Among 13 crystals that contain selenium, the one sought has a Debye temperature of 284.56 K, allowing 7.00 K. Its Debye temperature is obtained candidate by candidate with optB88-vdW in SIESTA 5.4.2. Each candidate's mean atomic mass, known beforehand, is given in the following table.

```
candidate           mean atomic mass (u)
Cd3HgSeS3 (P3m1)                   89.12
ZnSe (R3m)                         72.18
VCu3SeS3 (R3m)                     52.09
Mg2InAgSe4 (I-42m)                 73.40
Ge2SeS (R-3m)                      64.07
Pb2SeSO6 (Pm)                      62.14
Pb4Se3S (Pm-3m)                   137.22
Mg3Se2S (I-4m2)                    43.82
Zn4Se3S (Pm-3m)                    66.31
Mg5TeSe2S2 (I-4m2)                 47.12
Mg4Se3S (Pm-3m)                    45.77
CdSe (zinc blende)                 95.69
Sn4Se3S (Pm-3m)                    92.98
```

Among crystals that contain selenium, a higher mean atomic mass has mostly gone with a lower Debye temperature in earlier results, and the search uses this to choose. Pb2SeSO6 comes first. Its Debye temperature is 249.85 K. With the result too low, Mg5TeSe2S2 is chosen for its lower mean atomic mass of 47.12 u. It returns 257.66 K. The value is below the target. A candidate with a lower mean atomic mass, Mg3Se2S at 43.82 u, gives 285.01 K. This crystal matches the target of 284.56 K and is the one that was looked for. The search ends after three runs.